Calculations with rVV10 in the unnamed plane-wave code, carried out for one candidate at a time, are used to find which of 14 crystals that contain molybdenum has a density of 7.527 g/cm³ within 0.100 g/cm³. The table below lists the candidates together with their known mean atomic mass.

```
candidate          mean atomic mass (u)
CrMo3O12 (Pm)                     33.24
ZrMoTe4 (P2/m)                   116.26
ReMo3S8 (Imm2)                    60.88
ZrMo3Te8 (Pm)                    116.66
IrMoSe4 (P2/m)                   100.68
WMoSe4 (P-6m2)                    99.28
Mo2TeS3 (P3m1)                    69.28
Hf3MoS8 (P-3m1)                   73.99
W2MoS6 (Cm)                       72.89
NbW2MoSe8 (P-6m2)                 99.03
WMoSb2Cl2 (P-6m2)                 99.04
WMo3S12 (Pm)                      53.53
NbMo3S8 (Imm2)                    53.10
TiMo3Se3S5 (P3m1)                 61.08
```

Earlier calculations on crystals that contain molybdenum indicate that mean atomic mass and density mostly rise together: a higher mean atomic mass usually accompanies a higher density. The candidates are chosen accordingly.

The initial calculation, for W2MoS6, yields 6.529 g/cm³. The value lies below the target. The search therefore moves to NbW2MoSe8, with a higher mean atomic mass of 99.03 u, and obtains 7.569 g/cm³. With its result inside the tolerance, this crystal is the one sought, and no further candidates are examined.